Calculations with AM05 (VASP) are used to find the biaxial strain in the (0001) plane that brings the density of GaBPN (P3m1) to 4.46 g/cm³, within 0.01 g/cm³. Calculations are available only at the following settings: 0, +1.2, +2.4 and +3.6 %.

The first setting, +3.6 %, yields 4.18 g/cm³.

It is known that stretching a crystal usually lowers its density. As the value so far is too low, the search moves to +2.4 %, which gives 4.27 g/cm³.

Taking the last two results as linear gives about -0.1 % for the target. The nearest available setting is 0 %, with 4.46 g/cm³.

This agrees with the target within the tolerance. The search ends after three runs.